This search targets a maximum gap near the Fermi level of 4.03 eV, within 0.10 eV, among 10 tin-doped crystals. Each candidate is calculated separately with PBEsol in VASP. Earlier calculations give the distance to the site's neighbours of each candidate:

\begin{tabular}{lrrr}
\hline
candidate & crystal structure & defect & mean distance to neighbours (Å) \\
\hline
Ga2O3 & R-3c & Sn-doped, cell of 40 atoms & 2.0984 \\
AlInCdO4 & R3m & Sn-doped, +1.5\% biaxial strain in the (0001) plane, cell of 28 atoms & 2.1282 \\
AlInO3 & R32 & Sn-doped, cell of 40 atoms & 2.1293 \\
BN & zinc blende & Sn-doped, cell of 54 atoms & 1.8905 \\
Al4As3P & Amm2 & Sn-doped, cell of 32 atoms & 2.6105 \\
AlGa2N3 & I-4m2 & Sn-doped, cell of 30 atoms & 2.0970 \\
SiO2 & P4\_32\_12 & Sn-doped, cell of 24 atoms & 1.9299 \\
Zn2GaCuS4 & I-42m & Sn-doped, cell of 32 atoms & 2.5551 \\
AlInAsP & R3m & Sn-doped, cell of 28 atoms & 2.5880 \\
Sc4InN5 & I4/m & Sn-doped, cell of 40 atoms & 2.2387 \\
\hline
\end{tabular}

Guided by earlier results for tin-doped crystals, in which the maximum gap near the Fermi level is mostly smaller where the distance to the site's neighbours is larger, the search proceeds accordingly.

We start with Sn-doped Zn2GaCuS4, which gives 0.56 eV. The value is too low. Next comes Sn-doped BN, with a smaller distance to the site's neighbours of 1.8905 Å, giving 4.00 eV. This crystal meets the target of 4.03 eV within the tolerance, so the search stops here.